Finding the biaxial strain in the (001) plane that gives NbSiAs (P4/nmm) a chosen strain normal to the plane

Calculations with MACE-MPA-0 in MACE determine the biaxial strain in the (001) plane that brings the strain normal to the plane of NbSiAs (P4/nmm) to -0.664 % within 0.100 %. Runs are possible only at -2, -1, +1 and +2 %.

At -2 % the value is 1.484 %.

The result is too high, and a crystal that is stretched in a plane usually gets thinner across it. The search therefore continues with -1 %, giving 0.727 %.

A straight line through the last two results points to about +0.8 %. The nearest setting, +1 %, gives -0.705 %.

That matches -0.664 % within tolerance, and the search stops here, after three runs.

Below are all runs, in the order they were made.

\begin{tabular}{lr}
\hline
strain (\%) & normal strain (\%) \\
\hline
-2 & 1.484 \\
-1 & 0.727 \\
1 & -0.705 \\
\hline
\end{tabular}